**Tuning the mean nearest-neighbour distance of InSe (P-6m2) by share of In replaced by Ga**

Using VASP and r2SCAN+D3(BJ), a series of runs was performed on InSe (P-6m2) to locate the share of In replaced by Ga at which its mean nearest-neighbour distance equals 2.4468 Å within 0.0060 Å. The setting may take the values 0, 12.5, 50, 87.5 and 100 % and no others.

Starting at 50 %, the calculation returns 2.4916 Å. A second run at 0 % is needed to find the direction, since the value so far is too high. It returns 2.6444 Å. As the previous step moved away from the target, the search turns to 100 %, on the opposite side. The result is 2.4426 Å. The result is within the tolerance, so no further runs are needed. The search required three runs in total. If the results are interpolated, the exact value of 2.4468 Å is expected at about 95.7 %.

For reference, the runs are summarised below in the order of their execution.

| share replaced (%) | mean nearest-neighbour distance (Å) |
|---|---|
| 50 | 2.4916 |
| 0 | 2.6444 |
| 100 | 2.4426 |